## A crystal with the wanted mean nearest-neighbour distance among crystals of space group P3m1

Which of these 8 crystals of space group P3m1 has a mean nearest-neighbour distance of 2.053 Å, within 0.010 Å? The mean nearest-neighbour distance is calculated with PBEsol in VASP 6.6.1, one candidate at a time. The mean atomic mass is already known for every candidate and is listed below.

```
candidate   mean atomic mass (u)
MgHg2SeS2                   94.8
TaWMoN3                     83.8
ScInO3                      41.6
AlGaBP3                     33.4
Al2Ga6As7N                  63.2
Nb4VRuN6                    50.6
In2BN3                      47.1
Co2NiCu                     60.0
```

Among crystals of space group P3m1, a higher mean atomic mass has mostly gone with a larger mean nearest-neighbour distance in earlier results, and the search uses that as a guide.

1. The first candidate is In2BN3, with a mean nearest-neighbour distance of 1.852 Å.
2. The result is below the target, so the next candidate should have a higher mean atomic mass. Al2Ga6As7N, with 63.2 u, comes out at 2.347 Å.
3. The last two results, joined by a straight line, point to a mean atomic mass near 53.6 u. Of the remaining crystals, Nb4VRuN6 fits best (50.6 u). Its result is 2.129 Å.

This search comes up empty. The results from three runs and the selection rule put the wanted mean atomic mass between 47.1 u and 50.6 u, and no remaining candidate has a value in that span. For reference, the closest was Nb4VRuN6 at 2.129 Å.